Which biaxial strain in the (0001) plane gives HfSiC2 (R3m) a density of 7.61 g/cm³, to within 0.02 g/cm³? We find out by calculating with PBEsol in VASP. We can only run calculations at -2, -1, 0, +1 and +2 %, so those are the settings we have to work with.

We start at 0 % and get 7.38 g/cm³.

Right now we are too low. Here the physics helps: stretching a crystal usually lowers its density. That points us to -1 %, which gives 7.49 g/cm³.

Fitting a straight line to the last two results, we land at roughly -2.1 %. The closest setting is -2 %, and there we get 7.61 g/cm³.

Close enough: the result sits within the tolerance, so the search ends here.